We seek the biaxial strain in the (010) plane that brings the volume per atom of AuTeI (P2_1/c) to 30.906 Å³, within 0.080 Å³, using PBE+D3(BJ) calculations in VASP. Given: calculations can be carried out at -3, -1.5, 0, +1.5 and +3 % and at no intermediate or further setting.

Run 1 (+1.5 %): 32.080 Å³. The value so far is too high. Since stretching a crystal usually gives it more volume, the next setting is 0 %, on the side this indicates. It gives 31.666 Å³.

Estimate (straight line, last two runs): -2.8 %. Available setting closest to it: -3 %, with 30.864 Å³. The result lies within the tolerance around the target 30.906 Å³. The search stops after three runs.

Each run described above appears below, listed in the order it was made.

```
strain (%)  volume per atom (Å³)
1.5                       32.080
0                         31.666
-3                        30.864
```